Which of 10 crystals of space group P2/m has a band gap of 4.878 eV, to within 0.200 eV? The band gap is calculated with r2SCAN in VASP, one candidate at a time. It should be borne in mind that the atomic positions and cell shapes come from a prior relaxation with PBEsol.

The mean atomic mass of each candidate is already known and is given in the table below.

| candidate | mean atomic mass (u) |
|---|---|
| Hf3GeO8 | 61.3 |
| Pb3SeS2 | 127.4 |
| W3Mo | 161.9 |
| Mn2CoNi | 56.9 |
| YSc2AlN4 | 32.7 |
| NaMgHCl2 | 23.8 |
| FeNi3 | 58.0 |
| ZrSiGe2O8 | 32.7 |
| Sr4ZrHf2SnO12 | 55.5 |
| CrMoSb4 | 105.8 |

Earlier results for crystals of space group P2/m show that those with a higher mean atomic mass mostly have a smaller band gap. We use this to guide the choice. The search opens with W3Mo, which gives 0.000 eV. That is too low, so we turn to a crystal with a lower mean atomic mass: Mn2CoNi, whose mean atomic mass is 56.9 u. It gives 0.000 eV. The target has not been reached, and so the next choice is NaMgHCl2, with a lower mean atomic mass (23.8 u). This gives 4.968 eV. So this is the crystal we were seeking, and no further candidates need be examined.